Finding the pressure that gives HgSe (zinc blende) a target volume per atom

Here we search for the pressure that brings the volume per atom of HgSe (zinc blende) to 26.60 Å³ within 0.40 Å³, using PBE in the unnamed code. Keep in mind that runs are possible only at 0, 0.9, 2.1, 4.5, 9 and 22.5 GPa.

At 0 GPa, the starting point, the result is 30.66 Å³.

The current value is too high, and since pressure lowers the volume per atom, we choose 0.9 GPa for the next run. It yields 30.06 Å³.

The linear estimate from the two latest results is about 6.09 GPa. The closest setting to that is 4.5 GPa, which gives 28.16 Å³.

Fitting a straight line through the last two results gives about 7.46 GPa. The next run is at 9 GPa, as close as we can get, and it gives 26.49 Å³.

Since this lies within the tolerance, we stop here.

Here are the runs from this section once more, in the order in which they were done.

| pressure (GPa) | volume per atom (Å³) |
|---|---|
| 0 | 30.66 |
| 0.9 | 30.06 |
| 4.5 | 28.16 |
| 9 | 26.49 |